Which of 14 crystals of space group R3m has a volume per atom of 12.5 Å³, within 0.8 Å³? The candidates are calculated one by one with PET-OMAD-S in UPET.

The table below lists the candidates together with their mean atomic masses, which are already known.

| candidate | mean atomic mass (u) |
|---|---|
| Zn3Hg2TeS4 | 85 |
| Ga4In3P7 | 60 |
| Pb4Te3Se | 161 |
| Ga2In3Sb3As2 | 100 |
| ZnCuSe2 | 72 |
| HfSiC2 | 58 |
| Ga4InSb3As2 | 91 |
| HfNbSiC | 78 |
| ZrHfRu2Sb2 | 119 |
| Sc2In2BN5 | 40 |
| SiGe3 | 61 |
| Ga3InSb3N | 88 |
| MgGeN2 | 31 |
| TiWCN | 64 |

Within crystals of space group R3m, earlier results show a larger volume per atom mostly accompanying a higher mean atomic mass, which guides the selection.

A first calculation for Ga4In3P7 yields 22.4 Å³.

The result lies above the target. Moving to a lower mean atomic mass, the next candidate is MgGeN2, at 31 u, and it gives 12.0 Å³.

Having reached the target after two runs, the search ends with this crystal.